Target for this search: a formation energy of -1.10 eV/atom, within 0.05 eV/atom, among 13 crystals that contain tin. Candidates are calculated in turn with PET-MAD-S 1.6 in UPET. Earlier calculations already provide mean nearest-neighbour distance for all candidates, summarised in this table.

| candidate | mean nearest-neighbour distance (Å) |
|---|---|
| MoSn (P2_13) | 2.712 |
| CdCu2SnSe2S2 (Amm2) | 2.390 |
| Sn4Se7S (R3m) | 2.680 |
| KSnPBr2 (P-6m2) | 2.778 |
| Si3Ge4Sn (R3m) | 2.424 |
| Cs4SnPb3I12 (I4/m) | 3.330 |
| Ge3Sn3N8 (R3) | 1.890 |
| Li2CuSn (F-43m) | 2.705 |
| Ge5SnN8 (I-4) | 1.852 |
| ZnCu3SiSn3P8 (C2) | 2.313 |
| LiAg2Sn (Heusler) | 2.864 |
| Ba4CdSnAs4 (Cm) | 2.943 |
| CuSnPF (P4/mmm) | 2.231 |

For crystals that contain tin, earlier results indicate that formation energy mostly falls where mean nearest-neighbour distance is larger. The search uses this to pick candidates. The first candidate is KSnPBr2, with a formation energy of -0.82 eV/atom. Too high. Next is Ba4CdSnAs4, whose mean nearest-neighbour distance of 2.943 Å is larger, with a result of -1.10 eV/atom. Here the result is within the tolerance around the target -1.10 eV/atom, so this is the crystal sought.